At which thickness of a film with (110) faces does the electron affinity of CdTe (zinc blende) come to 3.85 eV, within 0.03 eV? This is determined here with HSE06@PBE calculations carried out in GPAW. The crystal structures were not relaxed with the method used for the properties but, in a preceding step, with PBE. The calculations are possible at the settings 4.7, 7, 9.4 and 11.7 Å and at no others.

The first calculation, at 9.4 Å, gives 3.73 eV. The result so far is too low, but with only one point the direction of change is not yet known. A second run at 4.7 Å gives 3.25 eV.

Since the last step led away from the target, the setting is moved to the opposite side, to 11.7 Å, and gives 3.83 eV. With this result the target of 3.85 eV is met within the tolerance, and the search ends.